**Control of density in Ti (hcp) by biaxial strain in the (0001) plane**

This study identifies, by calculation, the biaxial strain in the (0001) plane required for the density of Ti (hcp) to equal 4.507 g/cm³ within 0.006 g/cm³. All runs use PET-MAD-S 1.6 as implemented in UPET. The settings considered here are limited to 0, +0.5, +1 and +1.5 %.

An initial run at 0 % yields 4.556 g/cm³.

The result to date is too high. It is established that stretching a crystal usually lowers its density, so the search continues with +1 %, for which a value of 4.494 g/cm³ is obtained.

As the target is enclosed by the runs at 0 % and +1 %, we proceed to +0.5 %, between them, and obtain 4.525 g/cm³.

Although the results for the adjacent settings +0.5 % and +1 % enclose the target of 4.507 g/cm³, neither is sufficiently close. The search therefore ends without a match, the best result being 4.494 g/cm³ for +1 %. Interpolating linearly gives an estimate of roughly +0.79 %.